Here it is shown how the biaxial strain in the (0001) plane can be found at which the volume per atom of AlGa5As6 (R3) equals 25.06 Å³ to within 0.07 Å³. Each run is a calculation with PBE in the unnamed code. It should be kept in mind that runs are possible at 0, +1.2, +2.4 and +3.6 % and at no other settings.

At 0 %, the first run gives 23.66 Å³. So far the result is too low. It is known that stretching a crystal usually gives it more volume. Accordingly, +2.4 % is tried next, and 24.61 Å³ is obtained. A straight line through the last two runs reaches the target at about +3.5 %. The nearest setting available is +3.6 %, where 25.10 Å³ is obtained. The difference from the target, 25.06 Å³, is now within the tolerance, so the search can be ended.